The aim is to find the strain along [0001] under uniaxial stress at which Al3Pt2 (P-3m1) has a mean nearest-neighbour distance of 2.5127 Å (tolerance 0.0040 Å). Calculations were run with rMS-RPBEl in VASP 6.6.1. The available settings are limited to -2.4, -1.2, 0, +1.2 and +2.4 %.

A first calculation at 0 % returns 2.5288 Å. It is known that stretching a crystal usually moves its atoms apart. As the value at this point was too high, -2.4 % was chosen next and returned 2.4921 Å. A straight line through the last two runs reaches the target at about -1.1 %. The nearest available setting is -1.2 %, which gives 2.5107 Å. This is within the tolerance of the target, so the search ends here.